For MgGeAs2 (I-42d), the share of As replaced by Sb was sought at which the lattice parameter c equals 11.116 Å to within 0.050 Å, using VASP with r2SCAN. The runs are restricted to the settings 0, 25, 50, 75 and 100 %.

The search was started at 50 %, where a value of 11.659 Å was obtained. A value above the target was obtained, and one run alone gives no direction, so 0 % was tried next, with the result 11.111 Å. The target of 11.116 Å is thereby met within the tolerance, and the search was stopped.